Which of 13 sulfur-doped crystals has a change in volume per atom of 0.855 %, within 0.200 %? We calculate the change in volume per atom for one candidate at a time, with r2SCAN in the unnamed plane-wave code.

Earlier work gives us the distance to the site's neighbours for all candidates. The table collects them.

| candidate | crystal structure | defect | mean distance to neighbours (Å) |
|---|---|---|---|
| LiH3C3N3ClO3 | R3m | S-doped, cell of 56 atoms | 2.0921 |
| K4PCl | R-3m | S-doped, cell of 24 atoms | 3.2511 |
| Al4GaSb5 | Imm2 | S-doped, cell of 30 atoms | 2.5038 |
| TiN | I4/mmm | S-doped, +0.75% biaxial strain in the (001) plane, cell of 32 atoms | 2.3149 |
| Zr2HfTiO8 | P2 | S-doped, cell of 48 atoms | 2.4350 |
| PtTe2 | CdI2 type | S-doped, cell of 27 atoms | 2.4971 |
| Ti2O | CdI2 type | S-doped, cell of 27 atoms | 2.2724 |
| Al2PN | C222 | S-doped, +0.8% biaxial strain in the (110) plane, cell of 32 atoms | 2.3438 |
| Sr2TaAlO6 | Fm-3m | S-doped, cell of 40 atoms | 2.2455 |
| Sr3Al2O6 | I4/mmm | S-doped, cell of 44 atoms | 2.2161 |
| Ba2IrO4 | I4/mmm | S-doped, cell of 35 atoms | 2.3258 |
| LiNbO3 | R-3 | S-doped, cell of 40 atoms | 2.4002 |
| MgAl2O4 | spinel | S-doped, cell of 56 atoms | 2.2624 |

Earlier data on sulfur-doped crystals show a trend. Those with a larger distance to the site's neighbours mostly have a smaller change in volume per atom. We let this trend guide the search.

First we calculate S-doped Al2PN. We get -0.438 %. The result lies below the target. The next candidate needs a smaller distance to the site's neighbours. We take S-doped LiH3C3N3ClO3 (2.0921 Å) and get 0.789 %. This crystal meets the target. No further calculation is needed.